Finding a target volume per atom for Cs2RbBiF6 (Fm-3m) by varying the biaxial strain in the (001) plane

Using PBE in GPAW, we calculate the volume per atom of Cs2RbBiF6 (Fm-3m) at several settings of the biaxial strain in the (001) plane, looking for the one that gives 25.2 Å³ within 0.1 Å³. Runs are available at -0.8, 0, +0.8 and +1.6 % and at no other settings.

Starting at 0 %, the calculation returns 24.8 Å³. The result is too low, and stretching a crystal usually gives it more volume. Following that, we choose +0.8 % for the next run and obtain 25.2 Å³. This result is close enough to the target, so the search stops after two runs.